Calculations with r2SCAN in VASP 6.6.1 are used to search 11 crystals that contain tin for a minimum direct gap of 1.6 eV, within 0.1 eV. One candidate is calculated at a time.

For each candidate, the volume per atom is already known from previous calculations and is listed below.

| candidate | structure | volume per atom (Å³) |
|---|---|---|
| HfAl2SnO6 | P4/mmm | 9.98 |
| PtSnSe | P2_13 | 21.05 |
| Sn3P4 | P-43m | 25.25 |
| Sn3N4 | P6_3/m | 16.69 |
| Sr2ZrSnO6 | P4/mmm | 13.88 |
| NaYSn2O6 | P4/mmm | 12.84 |
| Hf3SnO8 | P-43m | 10.91 |
| HfSnPb2O6 | Fm-3m | 13.77 |
| LaTaSn2O6 | Fm-3m | 15.92 |
| MgAl2SnO6 | R32 | 9.51 |
| Si7Sn | P-4m2 | 21.70 |

The selection relies on a trend seen in earlier results for crystals that contain tin: those with a larger volume per atom mostly have a smaller minimum direct gap.

1. The first candidate is Sn3P4, whose minimum direct gap comes out as 1.2 eV.
2. With the result too low, a candidate with a smaller volume per atom is selected, namely Si7Sn at 21.70 Å³. It yields 0.5 eV.
3. The value for Si7Sn departs from the target in the direction opposite to that expected. Factors other than the volume per atom are therefore involved. The search is continued. To raise the result, the next crystal has a smaller volume per atom: Sn3N4, at 16.69 Å³. Its calculation gives 0.5 eV.
4. The result lies below the target, so NaYSn2O6 is taken next because of its smaller volume per atom of 12.84 Å³. It gives 3.3 eV.
5. A linear estimate from the last two results places the target near a volume per atom of 15.18 Å³. The closest remaining candidate is LaTaSn2O6, at 15.92 Å³. Its result is 1.6 eV.

This is the crystal that was sought, and the search ends.